At which biaxial strain in the (10-10) plane does the volume per atom of SiGe2Sn (R3m) come to 25.97 Å³, within 0.04 Å³? We answer this with PET-OMat-S calculations in UPET. Only the following settings can be computed: -1, -0.5, 0, +0.5 and +1 %.

First run: at 0 %, the value is 25.82 Å³. The value so far is too low. We know that stretching a crystal usually gives it more volume. The next setting is therefore +0.5 %. It gives 25.99 Å³. The run at +0.5 % gives 25.99 Å³, which meets the target. In total, two runs were made.